### Searching among point defects in crystals that contain selenium for a given change in volume per atom

Which of 13 point defects in crystals that contain selenium reaches a change in volume per atom of 4.4 %, within 0.1 %, is settled by calculation. With HSE06 in the unnamed plane-wave code, the candidates are treated one at a time. The table below lists the distance to the site's neighbours of each candidate, as known from earlier calculations.

```
candidate	crystal structure	defect	mean distance to neighbours (Å)
Sn3Pb3Se5S	P3m1	Sb-doped, cell of 48 atoms	2.9238
CdCuAgSiSe4	I-4	Zn-doped, cell of 32 atoms	2.5558
InCdAgSe3	Cm	Au-doped, cell of 36 atoms	2.6639
CuAgHgSiSe4	I-4	Bi-doped, cell of 32 atoms	2.8485
Zn4BeTe2Se3	Imm2	Ga-doped, cell of 30 atoms	2.6580
Cu3BiSe4	I-42m	W-doped, cell of 32 atoms	2.3489
Cu3AsSe4	I-42m	Mo-doped, cell of 32 atoms	2.3534
PdSe2	Pa-3	Sn-doped, cell of 24 atoms	2.8586
Ga4SnSb2Se	I-42m	Bi-doped, cell of 40 atoms	2.7111
Mg2Zn2HgSe5	I-4m2	As-doped, cell of 50 atoms	2.6065
Cd3Hg2SeS4	I-4m2	Sb-doped, cell of 30 atoms	2.6412
Ti5Se4	I4/m	Zr-doped, cell of 27 atoms	2.7335
Pb7Se2S5	P-1	Bi-doped, cell of 28 atoms	2.8952
```

Within point defects in crystals that contain selenium, earlier results show a larger distance to the site's neighbours mostly paired with a larger change in volume per atom, and this is what guides the choice here.

First we calculate Sb-doped Cd3Hg2SeS4, which gives 2.4 %. To bring the value up, we move to a larger distance to the site's neighbours and take Sn-doped PdSe2, at 2.8586 Å. The calculation gives 4.4 %. This crystal satisfies the search, which ends here after two runs.